At which biaxial strain in the (0001) plane does the volume per atom of In2SeS (P-6m2) come to 27.60 Å³, within 0.06 Å³? This question is addressed by PET-OMat-S+D3(BJ) calculations performed with UPET. The settings considered here are limited to -1.5, -0.75, 0, +0.75 and +1.5 %.

At +0.75 %, the first run returns 28.14 Å³. The result to date is too high. It is established that stretching a crystal usually gives it more volume, so the search continues with -0.75 %, for which a value of 27.58 Å³ is obtained.

The search is complete: -0.75 % gives 27.58 Å³, meeting the target after two runs. Interpolating between the calculated points, the target of 27.60 Å³ itself would be attained at about -0.696 %.